## Biaxial strain in the (001) plane needed for the target volume per atom of YScGa4N6 (Cm)

The task is to find the biaxial strain in the (001) plane giving YScGa4N6 (Cm) a volume per atom of 13.27 Å³, to within 0.03 Å³. Runs are done with PBE in VASP 6.6.1. Runs are possible only at -2.4, -1.2, 0, +1.2 and +2.4 %.

Run 1 at −2.4 % gives 12.77 Å³. So far the result is too low, and stretching a crystal usually gives it more volume. The search therefore moves to −1.2 %, giving 12.94 Å³.

A linear estimate from the last two runs puts the target near +1.1 %. We run at +1.2 %, the closest available setting, and get 13.28 Å³. The target, 13.27 Å³, is met within tolerance. Search complete.